Our goal here: an in-plane stress of 5.3 GPa for Sc2AlInO6 (R3), within 0.7 GPa, by choosing the right biaxial strain in the (0001) plane. All runs are done with SevenNet-0 in SevenNet 0.13.0. Calculations are limited to this set: -2, -1, +1 and +2 %.

The first setting is -2 %, which gives -7.3 GPa. It helps to remember that more stretching needs more tensile stress. Our value is too low, so -1 % is the next setting on the right side, and it gives -3.6 GPa.

The linear estimate from the last two runs is about +1.4 %. At +1 %, the nearest available setting, we get 3.5 GPa. The last step went the right way but not far enough, so we go further, to +2 %. That gives 6.8 GPa. No available setting hits the target. The settings +1 % and +2 % are neighbours, and 5.3 GPa falls between their results without either coming close enough. The best we have is +2 %, which gives 6.8 GPa. Interpolating linearly between them, the target would be reached at about +1.5 %.